An electron affinity of 4.2 eV, within 0.1 eV, is the target of this search among 11 films that contain silicon. For each candidate, the electron affinity is obtained from a separate HSEsol calculation in VASP 6.6.1. Prior to these calculations, all structures were relaxed with r2SCAN.

Values of band gap from earlier calculations are given for each candidate in the following table.

| candidate | crystal structure | film | band gap (eV) |
|---|---|---|---|
| Si2Ge2SnC(11-20) | P3m1 | 3.8 Å | 1.2 |
| Si2Ge(11-20) | P3m1 | 7.8 Å, H-capped | 1.8 |
| Ag2HgSiTe4(100) | I-42m | 12.6 Å | 1.4 |
| CdSiBi2(110) | I-42d | 9.2 Å | 0.4 |
| Si5Sn(11-20) | P3m1 | 4.0 Å, H-capped | 2.7 |
| Si3Sn(11-20) | P3m1 | 4.0 Å, H-capped | 3.4 |
| HfSiSe(100) | P4/nmm | 7.2 Å | 0.2 |
| HfSi2C3(110) | Cmc2_1 | 5.0 Å | 1.8 |
| ZnSiN2(11-20) | P3m1 | 7.6 Å | 2.3 |
| MgSiAs2(110) | I-42d | 6.3 Å | 1.0 |
| SiGe(110) | zinc blende | 7.9 Å, H-capped | 1.8 |

Earlier results for films that contain silicon show that those with a larger band gap mostly have a smaller electron affinity. This is used to guide the choice of candidates.

A first calculation is made for Si5Sn(11-20), yielding 2.8 eV. The last result falls short of the target. A candidate with a smaller band gap is therefore calculated: Si2Ge2SnC(11-20) (1.2 eV), which yields 4.1 eV. This crystal is therefore accepted as the one looked for, and the search is concluded.